The aim of this part of the work was to locate the pressure for which the lattice parameter a of BiSbTe2O2 (Cmmm) equals 7.215 Å within a tolerance of 0.005 Å. The calculations were carried out with r2SCAN in the unnamed code. Since runs are possible only at 0, 1.5, 3, 4.5 and 6 GPa, the answer is restricted to these values.

An initial calculation at 0 GPa yields 7.291 Å. It is known that pressure usually shortens the lattice parameters. As the current result was too high, this pointed to 1.5 GPa as the next setting, and the run there gave 7.263 Å. Drawing a straight line through the last two points suggests that the target is reached at roughly 4.1 GPa. At the nearest available setting, 4.5 GPa, the calculation yields 7.215 Å. This value lies within the tolerance, so the search was complete after three runs.

The table below lists all of the runs described above in the order in which they were performed.

```
pressure (GPa),a (Å)
0,7.291
1.5,7.263
4.5,7.215
```